The aim is to find the strain along [110] under uniaxial stress at which the volume per atom of V2Se8I (I422) reaches 26.706 Å³, within 0.020 Å³. Calculations with PET-MAD-S 1.6 in UPET 0.3.1 are used to answer this. Calculations are available only at -1.5, -0.75, 0, +0.75 and +1.5 %, so the question can be answered only for these settings.

At 0 %, the initial calculation yields 26.934 Å³.

As the result is too high and stretching a crystal usually gives it more volume, the search moves to -0.75 %. That run gives 26.813 Å³.

A straight line through the last two runs reaches the target at about -1.41 %. The nearest available setting is -1.5 %, which gives 26.693 Å³.

With this value inside the tolerance, no further runs are needed.